This section finds the biaxial strain in the (11-20) plane at which the density of W6MoN7 (P-6m2) comes to 14.78 g/cm³, within 0.01 g/cm³, using calculations with CHGNet 0.3.0 in the chgnet package. Calculations are available only at 0, +1, +2 and +3 %.

The calculation at 0 %, the first in the series, gives 14.82 g/cm³.
So far the value is too high. It is known that stretching a crystal usually lowers its density, and this points to +2 % as the next setting. The calculation there gives 14.69 g/cm³.
On a straight line through the last two runs, the target falls at roughly +0.6 %. The next run is therefore at +1 %, which gives 14.76 g/cm³.
The settings 0 % and +1 % are neighbours, and the target of 14.78 g/cm³ lies between their results, yet neither result falls within the tolerance. The closer of the two is +1 %, with 14.76 g/cm³. A straight line between the two results would reach the target at about +0.7 %.